This section shows how the share of Al replaced by In needed for a lattice parameter a of 5.88 Å in AlP (zinc blende) can be found by calculation. We accept a deviation of 0.02 Å and use PBEsol in GPAW 26.7.0. The calculations can be carried out only at the following settings: 0, 25, 50, 75 and 100 %.

The first run, at 25 %, gives 5.57 Å. So far the result is too low. To find out which direction raises it, we try 75 % and obtain 5.77 Å. We moved the right way, but not far enough. The next run is therefore at 100 %, further on, and gives 5.87 Å. The value agrees with the target of 5.88 Å within the tolerance, which concludes the search after three runs.